**A step-by-step screen of crystals that contain oxygen for a wanted effective electron mass**

Suppose we need a crystal with an effective electron mass of 1.09 mₑ, within 0.03 mₑ, and we have 11 crystals that contain oxygen to choose from. The effective electron mass is calculated with rSCAN in GPAW 26.7.0, one candidate at a time. The structures used here were not relaxed with the same method but had been relaxed beforehand with PBE. Before we start, it helps to look at what earlier calculations tell us. The following table gives the minimum direct gap for each candidate.

| candidate | structure | minimum direct gap (eV) |
|---|---|---|
| Si2GeO6 | C2 | 5.4 |
| AlGaO3 | R-3 | 4.6 |
| ZrHf3O8 | P-43m | 4.9 |
| Mg2In2O5 | P6_3/mmc | 2.1 |
| HfGeO4 | P-4m2 | 1.4 |
| Zn2In2O5 | P6_3/mmc | 1.1 |
| GeSnO4 | Pmmm | 1.0 |
| HfGeO4 | Pmmm | 1.5 |
| ZnSiO3 | R32 | 4.1 |
| Li2Al2SiGe3O12 | P1 | 4.4 |
| TiSiO4 | Cmmm | 1.5 |

To choose among the candidates, we rely on earlier results for crystals that contain oxygen. In those, a larger minimum direct gap has mostly been accompanied by a larger effective electron mass.

For Li2Al2SiGe3O12, the first candidate, the result is 0.45 mₑ.

To bring the value up toward the target, we pick a crystal with a larger minimum direct gap, namely ZrHf3O8 with 4.9 eV. It yields 1.08 mₑ.

So this is the crystal we were looking for, with a result close enough to 1.09 mₑ. The search took two runs.